Goal: among 9 crystals that contain oxygen, find one with a refractive index of 2.300 (tolerance 0.020). Each candidate is calculated separately in the unnamed code at the r2SCAN level. Each candidate already has a calculated band gap. These are:

| candidate | structure | band gap (eV) |
|---|---|---|
| LuVO4 | I4_1/amd | 3.3 |
| LuYO3 | Cm | 4.4 |
| Mg2SiGeO6 | C2/m | 4.6 |
| BaPb3O4 | I4mm | 2.3 |
| La4C4SO3 | Cm | 2.9 |
| LiGeBO4 | I-4 | 5.5 |
| CaTiO3 | P4mm | 2.6 |
| NaHO | P2_1/m | 3.7 |
| Zn2AlAgS3O | Cm | 1.6 |

Earlier results for crystals that contain oxygen show that those with a larger band gap mostly have a lower refractive index. This guides the choice.

1. Beginning with Mg2SiGeO6 gives 1.847.
2. To bring the value up, CaTiO3 is chosen (band gap 2.6 eV, smaller). Result: 2.226.
3. A straight line through the last two results puts the target at a band gap of about 2.2 eV. Nearest among those left is BaPb3O4 (2.3 eV), which gives 2.314.

That matches. Search done after three runs.